Among 10 crystals that contain indium, I wanted to find one with a formation energy of -0.3764 eV/atom, allowing 0.0700 eV/atom. Rather than calculating all of them, I computed the formation energy with PBEsol in VASP 6.6.1 for one candidate after another. The following table summarises the volume per atom of each candidate, taken from calculations carried out earlier.

```
candidate,volume per atom (Å³)
GaIn2 (I4/mmm),22.956
Sr2InCdHg4 (R-3m),25.312
Na2InPb (F-43m),26.770
YIn2N3 (P-3m1),13.125
InTlTeS4 (I-4),25.935
YAl2Ga2InN6 (P1),12.487
ScInAg2O4 (P-3m1),14.102
ScInO3 (Cc),11.804
Ga4In3TlC6 (Pm),15.175
InB3P4 (P-43m),14.610
```

To choose among the candidates, I rely on a trend seen in earlier results for crystals that contain indium: where the volume per atom is larger, the formation energy is mostly higher as well.

The first candidate is Ga4In3TlC6, with a formation energy of 0.9014 eV/atom.

The result is above the target. Moving to a smaller volume per atom, I took ScInO3, at 11.804 Å³, which gives -2.5586 eV/atom.

The straight line through the previous two points meets the target at a volume per atom near 13.930 Å³. I chose ScInAg2O4, at 14.102 Å³, as the nearest remaining candidate and found -1.7245 eV/atom.

This is too low, so I turned to a crystal with a larger volume per atom: InB3P4, whose volume per atom is 14.610 Å³. It gives 0.0368 eV/atom.

In all, I made four runs in this search. On the evidence of those runs and of the rule by which candidates were chosen, the crystal I was seeking should have a volume per atom between 14.102 Å³ and 14.610 Å³, but no candidate left untried lies in that interval. The closest value among my results was 0.0368 eV/atom, obtained for InB3P4.